Calculations with MACE-MPA-0, performed in MACE, are used to locate the share of Co replaced by Zn at which CoPt (R-3m) has a lattice parameter a of 2.7255 Å, within 0.0010 Å. Within this study, a crystal can be computed at 0, 6.25, 12.5 and 25 % only.

The first run, at 25 %, gives 2.7397 Å.

Since the first run already used an extreme setting and its result came out too high, there was no choice about the direction of the next step. That step was 12.5 %, with a result of 2.7259 Å. The value is acceptably close to 2.7255 Å, and no further runs are required.